At what biaxial strain in its plane does the maximum zone-centre phonon frequency without LO shift of GaSb3Te2Se4 (single layer) come to 224 cm⁻¹, within 2 cm⁻¹? Calculations with PBE in the unnamed code answer this. The runs are restricted to 0, +1.5, +3 and +6 %.

Run one, at +1.5 %, gives 238 cm⁻¹.

To learn which way lowers the value, which is too high, a second run at +6 % follows, with 209 cm⁻¹.

A straight line through the last two runs reaches the target at about +3.7 %, and the nearest available setting, +3 %, gives 225 cm⁻¹.

This is within the tolerance of the target, and the search ends.